At what share of Sb replaced by Nb does the lattice parameter c of Sb3O7F (Cmmm) come to 3.836 Å, within 0.003 Å? The runs below, done with SevenNet-0 in SevenNet, answer this. I should say that runs are possible at 0, 33.3, 66.7 and 100 % and at nothing in between.

The first run, at 66.7 %, gave 3.876 Å. This is above the target, but a single run doesn't show which way to move. A second run at 0 % gave 3.836 Å. This result is close enough to 3.836 Å, so no further runs are needed. The search took two runs in total.